Problem: at which pressure does the minimum optical phonon frequency of AlAu2 (I4/mmm) reach 116 cm⁻¹, within 1 cm⁻¹? We answer this with PBEsol calculations in VASP. Calculations are available only at the following settings: 0, 4, 8, 12 and 16 GPa.

A first calculation at 0 GPa returns 92 cm⁻¹. Here the first result is too low, and it came from an extreme setting. That leaves settings on one side only. Taking 8 GPa next, we obtain 105 cm⁻¹. Fitting a straight line to the last two results puts the target at roughly 14.8 GPa. Running at 16 GPa, the nearest setting, gives 116 cm⁻¹. Since this result is within the tolerance of the target, no further run is needed.

The table below lists every run described above, in the order in which it was made.

```
pressure (GPa)  min. optical phonon at Γ (cm⁻¹)
0                                            92
8                                           105
16                                          116
```